### Finding a given electron affinity among films with (100) faces that contain oxygen

Calculations with PBE in CP2K are used, one candidate at a time, to find which of 11 films with (100) faces that contain oxygen reaches an electron affinity of 4.04 eV, allowing 0.10 eV. Before these calculations, each structure was relaxed with PBEsol. Earlier calculations give the band gap of each candidate, as listed in the table below.

```
candidate       crystal structure    film  band gap (eV)
ScTaO4(100)                  Cmmm   6.7 Å           1.39
TiSiO4(100)                  Cmmm  12.5 Å           1.27
TiO2(100)                  rutile  11.5 Å           2.02
AlInO3(100)                  C2/m  18.9 Å           2.56
ZrHfO4(100)                 I-4m2   6.0 Å           3.68
TaAlO4(100)                  C2/m  17.4 Å           3.82
SiO2(100)                  rutile   6.3 Å           4.61
BaCO3(100)                   C2/m   6.7 Å           3.92
YNbO4(100)                   P2_1   5.1 Å           2.78
Mg5ZnO6(100)                 C2/m   6.3 Å           3.14
LaNbSi2O8(100)              I-4m2   6.9 Å           2.52
```

Among films with (100) faces that contain oxygen, a larger band gap has generally gone together with a smaller electron affinity in earlier results, which helps to decide which candidate to try.

The calculation for LaNbSi2O8(100), the first candidate, yields an electron affinity of 4.77 eV.

Since the result lies above the target, the next candidate should have a larger band gap. The crystal Mg5ZnO6(100), with 3.14 eV, gives 2.09 eV.

A straight line through the last two results puts the target at a band gap of about 2.69 eV. Of the candidates left, YNbO4(100) comes nearest, at 2.78 eV, and gives 4.13 eV.

This result lies within the tolerance, and the crystal is the one sought.